**Searching crystals that contain cadmium for a target maximum zone-centre phonon frequency without LO shift**

Target: a maximum zone-centre phonon frequency without LO shift of 700.27 cm⁻¹, within 5.00 cm⁻¹. The candidates are 8 crystals that contain cadmium. Their maximum zone-centre phonon frequency without LO shift is calculated one by one with PBE in GPAW. The bulk modulus of every candidate is known from earlier calculations. It is listed below.

```
candidate,bulk modulus (GPa)
CdFeCo2 (Heusler),151
MgZnCd2Te4 (Cm),36
HgCdTe2 (P3m1),34
MgCdSeS (Pmm2),50
Al2CdSe4 (spinel),64
CdMoSnO6 (P312),99
MgCdS2 (R3m),54
KCdCl3 (cubic perovskite),31
```

Earlier results for crystals that contain cadmium show a trend. Those with a higher bulk modulus mostly have a higher maximum zone-centre phonon frequency without LO shift. This guides the choice. The rule applies only to crystals that contain cadmium.

A first calculation for MgCdS2 gives 324.82 cm⁻¹. That is too low. The next candidate has a higher bulk modulus. It is CdMoSnO6, with a bulk modulus of 99 GPa. It gives 698.82 cm⁻¹. The match is found. The search ends here, after two runs.